**A target maximum atomic spin moment among crystals of space group P4/mmm**

Calculations with r2SCAN in the unnamed code are run on one candidate at a time to find which of 9 crystals of space group P4/mmm has a maximum atomic spin moment of 0.8 μB, within 0.1 μB. All structures were relaxed with PBE before these calculations.

Earlier calculations supply the density of states near the Fermi level for the candidates, tabulated here.

```
candidate,DOS within 0.2 eV of the Fermi level (states/eV per atom)
CsLiCoF4,0.6
Al2CoCu,0.3
Mn3Co2Ni,0.6
Ba2VSbO6,0.3
KLaV2O6,0.2
Ba2VBiO6,0.2
Al2CoRh,0.3
Ba2MoPbO6,0.3
ErGa5Co,0.9
```

In crystals of space group P4/mmm, as earlier results show, a larger maximum atomic spin moment mostly accompanies a higher density of states near the Fermi level. The search uses this as a guide. First comes Ba2VSbO6. Its maximum atomic spin moment is 1.3 μB. As the value is above the target, KLaV2O6 is chosen next for its lower density of states near the Fermi level of 0.2 states/eV per atom. It yields 0.8 μB. The result is close enough to the target, and the search among crystals stops here.